The biaxial strain in the (0001) plane at which WMoTe4 (P-6m2) attains a chosen in-plane stress

For WMoTe4 (P-6m2), we searched for the biaxial strain in the (0001) plane that brings the in-plane stress to -5.927 GPa, allowing a deviation of 0.500 GPa, using LDA as implemented in SIESTA 5.4.2. Runs are available at -3, -1.5, +1.5 and +3 % and at no other settings.

Beginning at -1.5 %, we find -2.869 GPa. The value so far is too high. Since more stretching needs more tensile stress, the next run moved to -3 %, which gave -6.084 GPa. This meets the target of -5.927 GPa within the tolerance, which concludes the search. An interpolation between the runs places a value of exactly -5.927 GPa at roughly -2.93 %.